Which biaxial strain in the (10-10) plane gives LiBr (NiAs type) a band gap of 6.80 eV within 0.01 eV? Calculations with PBE0 in PySCF answer this. Structure relaxation had been done beforehand with PBE. No settings other than -3, -2, -1 and 0 % can be run.

The first run, at -3 %, gives 6.89 eV.

Too high a value from the first run, made at the outermost setting, leaves one side to search. Running -2 % next yields 6.85 eV.

By a linear estimate, the target lies at about -0.8 %. The next run uses -1 %, the nearest available, and gives 6.80 eV.

This meets the target within the tolerance, which ends the search.

The runs, in the order in which they were made:

```
strain (%)  band gap (eV)
-3                   6.89
-2                   6.85
-1                   6.80
```